There are 10 crystals of two elements to choose from. We want one whose minimum direct gap is 3.91 eV, within 0.09 eV, and we calculate one candidate at a time with TM in VASP.

Before we begin, it helps to see what is known. Earlier calculations give the following volumes per atom for the candidates.

| candidate | volume per atom (Å³) |
|---|---|
| ZnS (wurtzite) | 19.439 |
| GaN (wurtzite) | 11.444 |
| TeO2 (P4_12_12) | 14.344 |
| MgTe (NiAs type) | 25.590 |
| Al2O3 (R3m) | 9.071 |
| AlN (P4_2/mnm) | 10.811 |
| BiO2 (C2/c) | 14.132 |
| SrO (rock salt) | 17.283 |
| BP (R-3m) | 11.510 |
| Ag2Se (Pn-3m) | 29.334 |

Earlier results for crystals of two elements show that those with a larger volume per atom mostly have a smaller minimum direct gap. We use this to guide the choice.

1. We start the search with SrO and obtain 3.23 eV.
2. Too low. To bring the value up, we move to a smaller volume per atom. The next candidate is BP with 11.510 Å³, and it gives 2.45 eV.
3. With BP we moved away from the target, not toward it. The volume per atom is a guide, not a rule, so the search continues. We are below the target, so the next crystal should have a smaller volume per atom. AlN fits, with 10.811 Å³, and gives 3.91 eV.

That is close enough to 3.91 eV, and the search ends with this crystal.